To find a crystal with a volume per atom of 11.77 Å³, within 0.30 Å³, among 11 crystals that contain molybdenum, we calculate the volume per atom of the candidates one by one, with MACE-MPA-0 in MACE.

The table below lists the known mean atomic mass of each candidate.

```json
[
  {"candidate": "TiMo2SnS8", "structure": "C2/m", "mean atomic mass (u)": 51.2},
  {"candidate": "Nb2WMo", "structure": "Pmm2", "mean atomic mass (u)": 116.4},
  {"candidate": "NbMo3C2N2", "structure": "P3m1", "mean atomic mass (u)": 54.1},
  {"candidate": "Cr3MoN2", "structure": "Imm2", "mean atomic mass (u)": 46.7},
  {"candidate": "W5Mo2", "structure": "Fmmm", "mean atomic mass (u)": 158.7},
  {"candidate": "Mg2MoSiO7", "structure": "Cm", "mean atomic mass (u)": 25.9},
  {"candidate": "AlAgMo2O8", "structure": "P2", "mean atomic mass (u)": 37.9},
  {"candidate": "Zr3HfMo2N6", "structure": "P-3m1", "mean atomic mass (u)": 60.7},
  {"candidate": "NbCrMo2N4", "structure": "P-3m1", "mean atomic mass (u)": 49.1},
  {"candidate": "WMo5", "structure": "C2/m", "mean atomic mass (u)": 110.6},
  {"candidate": "WMoO6", "structure": "Pmma", "mean atomic mass (u)": 47.0}
]
```

We are guided by earlier results for crystals that contain molybdenum, in which those with a higher mean atomic mass mostly show a larger volume per atom. For NbMo3C2N2, the first candidate, the volume per atom is 10.50 Å³. Since the value is too low, we pick a candidate with a higher mean atomic mass. That is Zr3HfMo2N6, at 60.7 u, which yields 11.74 Å³. So this is the crystal in question, and no further candidates need to be checked.